Screening calcium-doped crystals by maximum gap near the Fermi level

We want a crystal with a maximum gap near the Fermi level of 3.00 eV, to within 0.10 eV, from a list of 10 calcium-doped crystals. The calculations, with PBE in the unnamed code, go one candidate at a time.

The starting point is the change in volume per atom of each candidate, which earlier calculations have already supplied:

| candidate | crystal structure | defect | change in volume (%) |
|---|---|---|---|
| EuY2Se4 | I-42d | Ca-doped, cell of 28 atoms | 0.389 |
| TlBiTe2 | R-3m | Ca-doped, cell of 28 atoms | −0.977 |
| MgMnTe2 | P-4m2 | Ca-doped, cell of 32 atoms | 1.598 |
| Cs3La3Si2I4 | Cc | Ca-doped, cell of 24 atoms | −0.145 |
| SrZrAg2Te4 | Cmm2 | Ca-doped, cell of 32 atoms | −1.820 |
| LuYSe2F2 | R-3m | Ca-doped, cell of 24 atoms | 0.785 |
| Sr2NiTeO6 | I4/m | Ca-doped, cell of 50 atoms | −0.528 |
| BaSb2O6 | P-31m | Ca-doped, cell of 54 atoms | −2.146 |
| KBa2AsBr2 | P-6m2 | Ca-doped, cell of 24 atoms | −2.141 |
| LuScSi2O7 | C2 | Ca-doped, cell of 44 atoms | 2.239 |

Previous results for calcium-doped crystals point to a pattern. Those with a larger change in volume per atom tend to have a larger maximum gap near the Fermi level, and this pattern steers the search.

Starting with Ca-doped Cs3La3Si2I4, we find a maximum gap near the Fermi level of 0.57 eV. Too low, so we move to a larger change in volume per atom. The choice is Ca-doped LuScSi2O7, whose change in volume per atom is 2.239 %, and its result is 4.54 eV. Joining the last two results with a straight line points to a change in volume per atom near 1.314 %. The closest remaining candidate is Ca-doped MgMnTe2, at 1.598 %, which yields 1.74 eV. So the search ends without finding the crystal it was looking for. Taken together, the earlier results and the search rule narrow the change in volume per atom down to between 1.598 % and 2.239 %, a window that none of the remaining candidates enters. The nearest approach to the target of 3.00 eV was made by Ca-doped MgMnTe2, with 1.74 eV.